The task is to pick, from 11 films that contain barium, a crystal whose ionisation energy is 6.187 eV, within 0.100 eV. The ionisation energy is computed with PBEsol in Quantum ESPRESSO, one candidate after another. The table below lists the band gap of each candidate, as known from earlier calculations.

```
candidate,crystal structure,film,band gap (eV)
BaSrZrTiO6(100),I-4,5.7 Å,3.6
BaZnAsF(100),P4/nmm,6.3 Å,0.6
BaSn2PbS4(010),C2/m,4.2 Å,1.9
BaPbH2Cl2(100),–,"9 Å, Pb at the surface",2.1
BaSeO3(010),P2_1/m,11.3 Å,3.5
BaSr4O5(010),Immm,10.4 Å,2.4
BaTe(110),–,"10 Å, Ba at the surface",1.5
CsBaI3(100),Pnma,9.1 Å,3.7
Ba2AgSb(110),Heusler,11.6 Å,0.2
BaO(110),rock salt,9.8 Å,1.4
Ba3GaN3(0001),P6_3/m,8.5 Å,0.6
```

Earlier results show that, for films that contain barium, those with a larger band gap mostly have a higher ionisation energy. The choice of candidates follows this.

I started with BaPbH2Cl2(100), whose ionisation energy comes out as 4.957 eV. That is too low, so the next candidate should have a larger band gap: BaSeO3(010), with 3.5 eV. It gives 6.135 eV. This crystal matches the target within tolerance, which ends the search.